This section determines the strain along [100] under uniaxial stress for which NiPd4Pt3Si8 (Pm) attains a uniaxial stress of −5.503 GPa, to within 0.600 GPa, using LDA calculations in VASP. For this question, the available settings are -3, -1.5, +1.5 and +3 %. Runs at any setting in between cannot be made.

The first calculation, at +3 %, gives 5.571 GPa. More stretching needs more tensile stress, as is known from physics. With the current value too high, this fixes the side on which the next setting lies, and −1.5 % was therefore run. Its result was −2.931 GPa. Drawing a straight line through the last two runs places the target near −2.9 %. The closest setting that can be used is −3 %, and there the result is −5.753 GPa. With this result the target of −5.503 GPa is met within the tolerance, and the search ends.